The volume per atom of K2MgH4 (I4/mmm) as a function of biaxial strain in the (001) plane

The question here: at what biaxial strain in the (001) plane does the volume per atom of K2MgH4 (I4/mmm) reach 15.879 Å³, within 0.040 Å³? We answer it with PBE+D3(BJ) calculations in CP2K. Only the settings 0, +1.2, +2.4 and +3.6 % can actually be computed here.

At +3.6 %, the first result is 16.162 Å³. So far the result is too high. We know that stretching a crystal usually gives it more volume. That points us to +1.2 %, and this run gives 15.597 Å³. A straight line through the last two runs reaches the target at about +2.4 %. The nearest available setting is +2.4 %, and it gives 15.879 Å³. That meets the target, so we stop after three runs.